To identify, among 11 crystals of three elements, a crystal with a band gap of 4.98 eV to within 0.10 eV, PBEsol calculations in CP2K 2026.2 are carried out for one candidate after another. The calculations start from structures that had been relaxed with r2SCAN.

The mean atomic mass is already known for every candidate and is listed in the following table.

| candidate | structure | mean atomic mass (u) |
|---|---|---|
| Cu2SnS3 | Imm2 | 57.00 |
| NbNiO4 | P2/c | 35.93 |
| SiSb12O20 | I23 | 54.82 |
| Li5AlO4 | Pmmn | 12.57 |
| ZrHfSe4 | R-3m | 97.60 |
| LaNbO4 | P-4m2 | 49.30 |
| AlWMo2 | P4_2/mmc | 100.68 |
| ScNbO4 | P-4m2 | 33.64 |
| TaW2C3 | Amm2 | 97.44 |
| CaPtO3 | Cmcm | 56.63 |
| HfTiO4 | Cm | 48.39 |

The choice is guided by earlier results for crystals of three elements, in which the band gap is mostly smaller where the mean atomic mass is higher.

The first candidate is SiSb12O20, whose band gap comes out at 2.31 eV. Being too low, the result points towards a lower mean atomic mass. The choice falls on Li5AlO4 (12.57 u), which gives 4.96 eV. The target of 4.98 eV is matched to within the tolerance, and the search among the crystals stops here.